## Looking through crystals that contain germanium for a target density

Among 11 crystals that contain germanium, one with a density of 2.9 g/cm³, within 0.3 g/cm³, is wanted. The calculations are done with MACE-MPA-0 in MACE 0.3.16, candidate by candidate.

For every candidate, the mean atomic mass is already known. It is given in the following table.

| candidate | structure | mean atomic mass (u) |
|---|---|---|
| Si10GeC | Cm | 30.5 |
| Hf4SiGeSn2O16 | Pmmm | 54.5 |
| GeO | rock salt | 44.3 |
| Pt3RuSi3Ge | R3 | 105.4 |
| Ta2W3Si8Ge2 | Fmm2 | 85.6 |
| Ta6WGe7 | C2/m | 127.0 |
| GeSn3O8 | R-3 | 46.4 |
| CaHgGeSe3 | P-6 | 91.7 |
| Ga3Ge | P6_3/mmc | 70.4 |
| GeSn3Se4 | I4/mmm | 93.1 |
| GeSn | zinc blende | 95.7 |

We can narrow the search with a trend seen in earlier results for crystals that contain germanium: those with a higher mean atomic mass mostly also have a higher density. The first candidate is GeSn, with a density of 5.6 g/cm³. Since the result is above the target, we look for a lower mean atomic mass. Ga3Ge, at 70.4 u, gives 6.2 g/cm³. The result for Ga3Ge went the wrong way, despite the rule of thumb. The mean atomic mass alone does not settle the question, so we keep searching. Since the result is above the target, we look for a lower mean atomic mass. GeO, at 44.3 u, gives 5.4 g/cm³. That is too high. Moving to a lower mean atomic mass, we take Si10GeC, whose mean atomic mass is 30.5 u. Its result is 2.7 g/cm³. This result meets the tolerance, so this crystal is the one we wanted.